## On the biaxial strain in the (0001) plane required for a given strain normal to the plane of In4Sb2PN (R3m)

This section seeks the biaxial strain in the (0001) plane that brings the strain normal to the plane of In4Sb2PN (R3m) to 2.39 % within 0.20 %, using a series of PBEsol calculations in VASP 6.6.1. The set of settings at which calculations were possible is limited to -3, -1.5, +1.5 and +3 %.

The first calculation, at -1.5 %, gives 1.08 %. Given that the present result is too low, and given that a crystal that is stretched in a plane usually gets thinner across it, the appropriate next setting is -3 %. It gives 2.29 %. The result is therefore within the tolerance, and the search concludes.